For SrHf2PbO6 (Amm2), runs with PET-OMat-S+D3(BJ) in UPET 0.3.1 search for the strain along [010] under uniaxial stress that brings the mean nearest-neighbour distance to 2.1577 Å, within 0.0006 Å. At settings other than -2.4, -1.6, -0.8 and 0 %, no runs can be done.

With 0 % as the starting point, the value is 2.1610 Å.

So far the result is too high. Because stretching a crystal usually moves its atoms apart, the search turns to −1.6 %. The run there gives 2.1536 Å.

From the last two results, a straight line suggests roughly −0.71 %. The nearest choice is −0.8 %, which gives 2.1578 Å.

This falls within the tolerance, so the search for 2.1577 Å ends with three runs.

For reference, every run from the steps above is collected here, in order.

```
strain (%)	mean nearest-neighbour distance (Å)
0	2.1610
-1.6	2.1536
-0.8	2.1578
```